This search covers 13 crystals that contain germanium. We seek a maximum zone-centre phonon frequency without LO shift of 193.9 cm⁻¹ within 20.0 cm⁻¹. Each candidate is calculated in turn with PET-OMat-S in UPET.

Earlier calculations provide the following values of volume per atom.

| candidate | structure | volume per atom (Å³) |
|---|---|---|
| ZrWGe2 | Immm | 17.7 |
| Co6Ni2SiGe3 | P3m1 | 11.4 |
| ZrTi2TaSi6Ge2 | C2 | 15.4 |
| MnFeGe2 | P2_1 | 13.2 |
| Rh3Ge | Cu3Au type | 14.2 |
| HfAgGe | I4/mmm | 18.4 |
| Ge3Sn3N8 | C2 | 13.5 |
| Si2GeC | I-42d | 15.1 |
| Co2Ni2Si3Ge | Pm | 12.3 |
| Ge4Sn | I-4m2 | 26.4 |
| Gd2SiGe | Amm2 | 23.2 |
| IrMoSiGe | Pmm2 | 14.3 |
| MoGe2C3 | P6_3mc | 12.5 |

For crystals that contain germanium, volume per atom and maximum zone-centre phonon frequency without LO shift mostly move in opposite directions in earlier results. A larger volume per atom therefore suggests a lower maximum zone-centre phonon frequency without LO shift.

We start with MnFeGe2. It gives 301.0 cm⁻¹.

Too high, so a crystal with a larger volume per atom is tried: ZrTi2TaSi6Ge2, at 15.4 Å³, which gives 379.4 cm⁻¹.

ZrTi2TaSi6Ge2 breaks the rule of thumb. Its result lies further from the target. Other factors besides volume per atom matter. The search continues. Since the value is too high, we try HfAgGe. Its volume per atom of 18.4 Å³ is larger. The result is 202.4 cm⁻¹.

It meets the target within the tolerance. The search ends after three runs.